The question here is at which pressure the density of HfSn3O6 (P4/mmm) reaches 7.833 g/cm³, within 0.020 g/cm³. Calculations with PBEsol in GPAW 26.7.0 answer it. Keep in mind that we can only run the calculations at 0, 2, 4 and 6 GPa, so the answer has to be one of those settings.

The first run, at 4 GPa, gives 7.866 g/cm³.

The current result is too high, and pressure raises the density. Putting those two together, the next setting to try was 2 GPa. It gave 7.782 g/cm³. Between 2 GPa and 4 GPa there is no setting left to try, and neither result is within the tolerance of the target. The target, 7.833 g/cm³, lies between them. The nearest result is that of 4 GPa, 7.866 g/cm³, and a linear interpolation puts the crossing at about 3.2 GPa.